Finding the right density of states near the Fermi level among films with (110) faces that contain rhodium

The task: among 14 films with (110) faces that contain rhodium, find one whose density of states near the Fermi level is 1.78 states/eV per atom, within 0.03 states/eV per atom. We run PBEsol in the unnamed plane-wave code for one crystal at a time. Here is the mean nearest-neighbour distance of each candidate, as found in earlier calculations.

| candidate | crystal structure | film | mean nearest-neighbour distance (Å) |
|---|---|---|---|
| VRh8(110) | I4/mmm | 11.3 Å | 2.5915 |
| MnRhSb(110) | half-Heusler | 8.5 Å | 2.5412 |
| AlFe2Rh(110) | – | 8 Å, Rh at the surface | 2.5171 |
| Pt5Rh(110) | P4/mmm | 5.8 Å | 2.6913 |
| Ti3Mn3Rh3Ge2Sn(110) | – | 13 Å, Sn at the surface | 2.5390 |
| Al6Rh5Ru5Ge4(110) | – | 10 Å, Ge at the surface | 2.5502 |
| Al2RhOs(110) | Heusler | 4.2 Å | 2.5647 |
| MnCoRhSi(110) | – | 8 Å, Rh at the surface | 2.3938 |
| Al6Rh5Ru5Si4(110) | – | 10 Å, Si at the surface | 2.5079 |
| Ti3Mn3Rh3Ge2Pb(110) | – | 13 Å, Pb at the surface | 2.5361 |
| TaAl5Rh4(110) | P4/mmm | 8.3 Å | 2.5324 |
| Al2RhRu(110) | P4/mmm | 8.4 Å | 2.5444 |
| Ti4Al6Rh5Ru5(110) | – | 10 Å, Ti at the surface | 2.5431 |
| Ti3Mn3Rh3SiGe2(110) | – | 13 Å, Si at the surface | 2.5146 |

Earlier results for films with (110) faces that contain rhodium link the two properties: a larger mean nearest-neighbour distance mostly comes with a higher density of states near the Fermi level. This holds for films with (110) faces that contain rhodium, and we use it to guide the choice.

First up is MnCoRhSi(110), with a density of states near the Fermi level of 0.55 states/eV per atom. This is too low, so we go to a crystal with a larger mean nearest-neighbour distance. That is VRh8(110), with 2.5915 Å. Its result is 1.34 states/eV per atom. The result is too low. We move to a larger mean nearest-neighbour distance and take Pt5Rh(110) (2.6913 Å). It gives 1.79 states/eV per atom. That is close enough to 1.78 states/eV per atom. This crystal is the one we wanted.